## Matching a chosen electron affinity within a set of films with (010) faces

The question here is which of 10 films with (010) faces has an electron affinity of 2.11 eV, within 0.05 eV. We calculate the electron affinity one candidate at a time, with r2SCAN+D3(BJ) in VASP 6.6.1. Structure relaxation was done in an earlier step, using PBEsol. Earlier calculations give the band gap of all candidates, collected in the following table.

| candidate | crystal structure | film | band gap (eV) |
|---|---|---|---|
| SrCl2(010) | Pnnm | 16.6 Å | 5.8 |
| Sn3PbO8(010) | Cmmm | 10.3 Å | 0.5 |
| Al2InAsP2(010) | Imm2 | 12.0 Å | 1.1 |
| In3SbP2(010) | Imm2 | 12.9 Å | 0.8 |
| Al6As5P(010) | Cm | 18.0 Å | 1.3 |
| ZnBi(010) | Pbca | 7.9 Å | 0.3 |
| Ag3SnP7(010) | P2_1/m | 11.0 Å | 0.2 |
| Al2BAs2P(010) | – | 11 Å, P at the surface | 0.9 |
| Ga3AsPN(010) | Cm | 7.3 Å | 1.9 |
| Sb4Te3Se3(010) | C2/m | 8.3 Å | 0.8 |

Previous results for films with (010) faces show electron affinity mostly decreasing as band gap increases, so the candidates are chosen with that in mind.

The first candidate is Ga3AsPN(010), and its electron affinity comes out at 3.70 eV.

Above target. Going to a larger band gap, we calculate SrCl2(010) (5.8 eV) and get 2.12 eV.

Since the value is within the tolerance, this is the crystal the search was meant to find.